# Tuning the mean nearest-neighbour distance of Si5GeN8 (Pm) by biaxial strain in the (010) plane

Which biaxial strain in the (010) plane gives Si5GeN8 (Pm) a mean nearest-neighbour distance of 1.725 Å, within 0.002 Å? Runs with r2SCAN in VASP 6.6.1 settle it. No setting other than -3, -2, -1 and 0 % can be run.

Starting point: 0 %, giving 1.736 Å. So far the result is too high, and stretching a crystal usually moves its atoms apart. The search therefore moves to −2 % and obtains 1.715 Å. A straight line through the last two runs reaches the target near −1.0 %. The nearest available setting is −1 %, which gives 1.726 Å. The result is close enough to 1.725 Å, and the search ends here.